**Setting the volume per atom of NaF (rock salt) by adjusting the biaxial strain in the (111) plane**

The aim is to find the biaxial strain in the (111) plane at which the volume per atom of NaF (rock salt) equals 13.292 Å³ to within 0.030 Å³. I use PBE calculations carried out with VASP. Calculations were feasible at -2, -1, 0, +1 and +2 % and at no other setting.

A first calculation at 0 % results in 12.948 Å³. At this point my result was too low. It is known that stretching a crystal usually gives it more volume, so the next setting I chose was +1 %, and it yielded 13.118 Å³. A straight line through the last two runs reaches the target at about +2.0 %. The nearest available setting is +2 %, which gives 13.285 Å³. The result agrees with 13.292 Å³ within the tolerance, which concluded the search. In total I made three runs.